LuNiSb (half-Heusler): locating a target mean nearest-neighbour distance as a function of biaxial strain in the (111) plane

The biaxial strain in the (111) plane at which the mean nearest-neighbour distance of LuNiSb (half-Heusler) reaches 2.6094 Å, within 0.0020 Å, is determined from LDA calculations performed with GPAW 26.7.0. No settings other than 0, +1.2, +2.4 and +3.6 % were available for the calculations.

The first run, at +1.2 %, gives 2.6251 Å. A value above the target is obtained, so a second point is required to establish the trend. At +2.4 %, 2.6096 Å results. The tolerance is therefore satisfied, and the search was completed after two runs.